## Search over biaxial strain in the (0001) plane for a given minimum direct gap of W4Se5S3 (P3m1)

The question is which biaxial strain in the (0001) plane brings the minimum direct gap of W4Se5S3 (P3m1) to 0.949 eV, with a tolerance of 0.030 eV. It is answered with LDA calculations in GPAW. The calculations use geometries relaxed earlier with r2SCAN+D3(BJ). The available settings are limited to -2, -1, 0, +1 and +2 %.

A first run at +2 % yields 0.735 eV. Starting from an extreme setting gave a value that is too low. That leaves settings on one side only, and the next run, with +1 %, gives 0.845 eV.

The last two runs define a straight line that meets the target at about +0.1 %. Running at the nearest available setting, 0 %, gives 0.968 eV. This run is within the tolerance. No further settings are tried.

The table lists the runs above in the sequence in which they were made.

```
strain (%)	minimum direct gap (eV)
2	0.735
1	0.845
0	0.968
```